We seek the pressure that brings the density of GaCo (CsCl type) to 9.88 g/cm³, within 0.04 g/cm³, using r2SCAN+SOC calculations in the unnamed plane-wave code. Only the settings 0, 5, 10, 15 and 20 GPa are available for calculation.

The first run is at 5 GPa and gives 9.51 g/cm³. It is known that pressure raises the density. With the value too low, the search moves to 15 GPa, which gives 9.90 g/cm³.

That meets the target of 9.88 g/cm³ within the tolerance, so no further run is needed. Interpolation between the runs places exactly 9.88 g/cm³ at about 14.49 GPa.